At what biaxial strain in the (0001) plane does the density of SrAl2Si2 (P-3m1) come to 2.76 g/cm³, within 0.01 g/cm³? To answer this, we carried out PBE calculations with VASP 6.6.1. The setting can take only the values -3, -1.5, 0, +1.5 and +3 %, and no other values were available for the calculations.

Starting at 0 %, we obtain 2.88 g/cm³. Our value is too high. We know that stretching a crystal usually lowers its density, so the next setting to try is +3 %, and it yields 2.76 g/cm³. This is within the tolerance of the target, and the search ends here.